Target for this search: an ionisation energy of 5.053 eV, within 0.200 eV, among 10 films that contain germanium. Candidates are calculated in turn with PBE0@PBE in GPAW. All structures come from an earlier relaxation with PBEsol.

From earlier calculations, band gap is already known for each candidate:

```
candidate         crystal structure                     film  band gap (eV)
SiGe(110)               zinc blende         11.8 Å, H-capped          2.209
Si2Ge(100)                     C2/m         11.7 Å, H-capped          2.243
Ge2SnPb3Te6(110)                  –  10 Å, Ge at the surface          1.342
GeO2(001)                  P4_12_12                    5.4 Å          4.813
MgGeSe3(11-20)                  R3c                    6.6 Å          2.894
Mg2Ge(111)                        –  11 Å, Mg at the surface          1.531
Si3Ge(11-20)                    R3m          7.8 Å, H-capped          2.474
ZrGeO4(001)                  I4_1/a                    7.9 Å          6.597
MgGeO3(11-20)                   R-3                    9.9 Å          5.132
Ge3TeSeS(11-20)                P3m1                    5.9 Å          1.591
```

In earlier results for films that contain germanium, band gap and ionisation energy mostly rise together: a larger band gap goes with a higher ionisation energy. This guides the choice.

The first candidate is Mg2Ge(111), with an ionisation energy of 3.877 eV. Since the result is too low, Si3Ge(11-20) is chosen next for its larger band gap of 2.474 eV, and it gives 5.374 eV. Next, Si2Ge(100) is chosen, since its band gap of 2.243 eV lies nearest to the 2.272 eV given by a straight line through the last two results. It gives 5.266 eV. Too high. Next is SiGe(110), whose band gap of 2.209 eV is smaller, with a result of 5.143 eV. With this result the crystal that was looked for has been found.